### Which of the films with (010) faces comes closest to the wanted ionisation energy

We want to find, among 8 films with (010) faces, one whose ionisation energy is 6.134 eV to within 0.050 eV. Each candidate is calculated in turn with PBEsol in the unnamed code. Earlier calculations already give the band gap of each candidate, as listed in the table below.

| candidate | crystal structure | film | band gap (eV) |
|---|---|---|---|
| ZnCd2Hg3Te3S3(010) | Cm | 6.5 Å | 0.98 |
| GaInAsP(010) | Cm | 10.2 Å | 0.85 |
| SiO2(010) | Pna2_1 | 14.1 Å | 3.81 |
| Al3InAs4(010) | Cm | 6.1 Å | 0.93 |
| Ge2BiSbTe5(010) | Cm | 12.1 Å | 0.50 |
| Y2Hf2O7(010) | C2/m | 9.4 Å | 3.59 |
| NaLi2Sc3N3Cl3(010) | Cm | 5.0 Å | 2.12 |
| AlGa2In3As3P3(010) | Cm | 12.2 Å | 0.97 |

To pick candidates, we rely on what earlier results for films with (010) faces show: those with a larger band gap mostly also have a higher ionisation energy.

The search begins with GaInAsP(010), at 5.078 eV. Below target. A candidate with a larger band gap is taken: ZnCd2Hg3Te3S3(010), band gap = 0.98 eV, giving 5.341 eV. Because the result is too low, we choose Y2Hf2O7(010) next, whose band gap of 3.59 eV is larger. Its value is 5.772 eV. Below target. The next choice is SiO2(010), with a larger band gap of 3.81 eV. Its result is 8.026 eV. The search ends here without a match. Going by the results so far and the rule that guided the search, the crystal we are after should have a band gap between 3.59 eV and 3.81 eV, but none of the candidates we have not yet tried falls in that range. The closest result came from Y2Hf2O7(010), at 5.772 eV.